Which of 16 crystals that contain indium has a density of 5.179 g/cm³, to within 0.200 g/cm³? The density is calculated for one candidate at a time, with r2SCAN in the unnamed plane-wave code. The table below lists the mean atomic mass of each candidate, which is already known.

```
candidate           mean atomic mass (u)
In2FeF4 (I4/mmm)                      52
Sc3InN4 (R-3m)                        38
InAuTe2 (R3m)                        142
TmInCu2 (Heusler)                    103
In3Cu5O4 (P2)                         61
InGeB (P6_3/mmc)                      66
ScInCdO4 (R3m)                        48
YGa2In3N6 (P3m1)                      55
ScInC3N6 (R3c)                        25
InAgSe2 (R-3m)                        95
Sc4InN5 (I4/m)                        36
In7Sb6As (R3m)                       115
GaInN2 (Pmn2_1)                       53
YSc2In2N5 (Immm)                      48
InCuAg2 (Pmm2)                        99
InAg2AuO2 (P2_1/m)                    93
```

Among crystals that contain indium, a higher mean atomic mass has mostly gone with a higher density in earlier results. This helps us decide which candidate to try.

1. The search begins with ScInCdO4, for which the result is 5.810 g/cm³.
2. Too high. A lower mean atomic mass should help, so Sc4InN5 is next, with a mean atomic mass of 36 u. It gives 5.207 g/cm³.

The target of 5.179 g/cm³ is met within the tolerance, so this is the crystal we wanted.